The biaxial strain in the (001) plane at which CdCu2SnSe4 (I-42m) reaches a target volume per atom

The aim is to find the biaxial strain in the (001) plane that gives CdCu2SnSe4 (I-42m) a volume per atom of 24.731 Å³, to within 0.010 Å³. We run calculations with r2SCAN in VASP to find it. Only the following settings are possible for the runs: -0.5, 0, +0.5 and +1 %.

The first result, at -0.5 %, is 24.492 Å³. The value so far is too low. We know that stretching a crystal usually gives it more volume. So the next run used +0.5 %. It gave 24.652 Å³. Fitting a straight line to the last two runs, we expect the target at about +0.99 %. We run at +1 %, as close as we can get. The result is 24.727 Å³. So the target of 24.731 Å³ is met within the tolerance. It took three runs.

The table below lists all runs in the order they were made.

<table>
<tr><th>strain (%)</th><th>volume per atom (Å³)</th></tr>
<tr><td>-0.5</td><td>24.492</td></tr>
<tr><td>0.5</td><td>24.652</td></tr>
<tr><td>1</td><td>24.727</td></tr>
</table>